## Target Debye temperature among crystals that contain sodium

Target: a Debye temperature of 219.0 K, within 9.0 K, among 12 crystals that contain sodium. Each candidate is calculated in turn with PET-OMat-S in UPET 0.3.1.

Each candidate's mean atomic mass is already available, as listed below.

```
candidate    structure  mean atomic mass (u)
Na3LiBrCl3         R3m                  32.8
NaGaHg2Se3S         Cm                  95.4
NaZnAs          P4/nmm                  54.4
NaMgSb          P4/nmm                  56.4
NaNi4Sb12         Im-3                 101.1
Na2WSnO6           R-3                  44.5
NaLaBiI         P4/mmm                 124.4
Cs2NaCoF6        Fm-3m                  46.2
NaInTe2           R-3m                  98.3
NaAl2AgTe4         I-4                  86.9
NaLi3Cl4         Pm-3m                  23.2
Na6SeS2         I4/mmm                  31.2
```

Earlier results for crystals that contain sodium show that those with a higher mean atomic mass mostly have a lower Debye temperature, which guides the choice.

1. The Debye temperature of NaGaHg2Se3S, the first candidate, comes out as 160.9 K.
2. The value is below the target. A candidate with a lower mean atomic mass, NaAl2AgTe4 at 86.9 u, gives 147.3 K.
3. With NaAl2AgTe4, the result moved away from the target despite its mean atomic mass. The mean atomic mass is thus only a partial guide, and the search proceeds. To raise the result, NaZnAs is chosen for its lower mean atomic mass of 54.4 u. It gives 259.0 K.
4. Linear estimation from the last two results suggests a mean atomic mass near 66.0 u. Among the remaining crystals, NaMgSb with 56.4 u is closest and gives 224.8 K.

The result meets the target of 219.0 K within tolerance, and the search ends with this crystal after four runs.